At which biaxial strain in the (10-10) plane does HfTi2Pb3O9 (P-3m1) reach a volume per atom of 13.28 Å³, within 0.03 Å³? I worked this out with PBE calculations in Quantum ESPRESSO. Only -3, -2, -1 and 0 % are available as settings for these runs.

First I tried −1 % and got 13.08 Å³. With the current value too low, and given that stretching a crystal usually gives it more volume, the sensible next step was 0 %. It produced 13.26 Å³. Since that falls inside the tolerance, no further runs were needed. In total it took two runs.